Among 14 crystals of four elements, we seek one whose effective electron mass equals 0.473 mₑ within 0.030 mₑ. The effective electron mass is computed with r2SCAN+rVV10 in VASP 6.6.1, for a single candidate per run. The following table gives, for each candidate, the minimum direct gap as found in earlier calculations.

```
candidate    structure  minimum direct gap (eV)
Al2B4P3N3         Amm2                     1.55
Mg3Bi2S2Cl8       C2/m                     2.33
InB5P3N3          Amm2                     0.69
AgBiP2Se6          R-3                     1.67
AgCNO               Cm                     2.55
Al2GaP2N          P3m1                     0.52
GeSnTeSe        Pmc2_1                     0.83
GeBi3SbS7         P3m1                     0.81
Pb4Sb2Te2S5       R-3m                     0.43
Sc3Al2InN6          C2                     2.16
LaYAl2O6          Imm2                     4.63
ScGe2BiTe5        P3m1                     0.72
TiSn2Se4S2       P-3m1                     0.38
MgCdGe2O4         P4mm                     2.24
```

Earlier results for crystals of four elements show that those with a larger minimum direct gap mostly have a larger effective electron mass. This guides the choice of the next candidate.

For GeBi3SbS7, the first candidate, the effective electron mass is 0.253 mₑ. Too low. The next candidate should have a larger minimum direct gap, so we take AgBiP2Se6, whose minimum direct gap is 1.67 eV. Result: 0.249 mₑ. The result for AgBiP2Se6 moved away from the target, against the rule of thumb. So the minimum direct gap is not all that counts. We continue the search. Since we are below the target, we move to a larger minimum direct gap. AgCNO, at 2.55 eV, gives 0.934 mₑ. The last two results, on a straight line, point to a minimum direct gap of roughly 1.96 eV. Among those left, Sc3Al2InN6 is closest (2.16 eV). Result: 0.487 mₑ. Hence this crystal is the one we set out to find, and the search ends.